Which of the crystals with the half-Heusler structure has the wanted maximum zone-centre phonon frequency without LO shift?

Here it is shown how one of 13 crystals with the half-Heusler structure can be found with a maximum zone-centre phonon frequency without LO shift within 5.0 cm⁻¹ of 279.2 cm⁻¹. Each calculation is made with PET-OMAD-S in UPET and covers a single candidate.

For all candidates, the mean atomic mass is known in advance. It is given in the table below.

| candidate | mean atomic mass (u) |
|---|---|
| LiHgP | 80 |
| MgPdSb | 84 |
| HfPdPb | 164 |
| YPtP | 105 |
| LiZnP | 34 |
| LiInSi | 50 |
| LiCdAs | 65 |
| ScAgSn | 91 |
| MgAgSb | 85 |
| LiAlSn | 51 |
| LiMgSb | 51 |
| LiCdP | 50 |
| CdAgSb | 114 |

Earlier results for crystals with the half-Heusler structure show that those with a higher mean atomic mass mostly have a lower maximum zone-centre phonon frequency without LO shift. This is used to guide the choice of the next candidate. First, LiCdAs is calculated, and a value of 258.1 cm⁻¹ is found. The value is too low. The next candidate is therefore LiAlSn, whose mean atomic mass of 51 u is lower, and 281.8 cm⁻¹ is found for it. Since the result is close enough to the target, 279.2 cm⁻¹, this crystal is taken as the answer.